## Which of the crystals of space group Pmm2 has the Debye temperature I want?

The aim is a crystal with a Debye temperature of 327.9 K, within 8.0 K, chosen from 9 crystals of space group Pmm2. Candidates are calculated one by one with PET-OMat-S in UPET 0.3.1.

The table below lists the mean nearest-neighbour distance of every candidate, taken from earlier calculations.

| candidate | mean nearest-neighbour distance (Å) |
|---|---|
| CoNi2Cu2Rh | 2.49 |
| Nb3Al3Ru2 | 2.68 |
| TaMoN2 | 2.21 |
| TiTaSi2 | 2.61 |
| Al4As3P | 2.44 |
| HfNbW2Si4 | 2.58 |
| MnFe2Co7Pt2 | 2.50 |
| TaVMo2P4 | 2.45 |
| Ag2AuRu | 2.74 |

Earlier results tell me that, for crystals of space group Pmm2, the Debye temperature mostly goes down when the mean nearest-neighbour distance goes up. This guides which candidate I try next.

For CoNi2Cu2Rh, the first candidate, I find 402.5 K.

Too high, then. I move to TiTaSi2, whose mean nearest-neighbour distance is larger at 2.61 Å, and get 333.9 K.

That is within the tolerance, so this is the crystal I was looking for.